Consider 8 crystals of four elements. Using PET-OMAD-S in UPET 0.3.1, we calculate the volume per atom candidate by candidate until one reaches 21.022 Å³ within 0.400 Å³.

Each candidate is listed below together with its mean atomic mass, which is known beforehand.

| candidate | mean atomic mass (u) |
|---|---|
| ZrTi2NbSi8 (Pm) | 42 |
| ScTaGe2Pb2 (C2) | 131 |
| Ga7Sb3As2P2 (P1) | 76 |
| Be2Pb2As3P (R3m) | 86 |
| InBSbP (Pmm2) | 70 |
| AlGaIn4As6 (Cm) | 84 |
| YAl2InAs4 (P4/mmm) | 70 |
| Al3GaB2N6 (Cm) | 21 |

The search is guided by a trend seen in earlier results for crystals of four elements. In these, the ones with a higher mean atomic mass mostly have a larger volume per atom as well. The first candidate is Al3GaB2N6, and its volume per atom comes out as 9.782 Å³. That falls short, so we pick a candidate with a higher mean atomic mass, namely Be2Pb2As3P (86 u), which yields 22.383 Å³. The straight line through the two latest results meets the target at a mean atomic mass of about 79 u. Among the remaining crystals Ga7Sb3As2P2, with 76 u, is closest, and its result is 24.106 Å³. This time the rule of thumb fails: Ga7Sb3As2P2 lies further from the target than before, so the mean atomic mass cannot be all that counts. The search continues. We are above the target and therefore move to a lower mean atomic mass. For YAl2InAs4, at 70 u, we find 21.133 Å³. With this result the search ends, since the crystal matches the target of 21.022 Å³.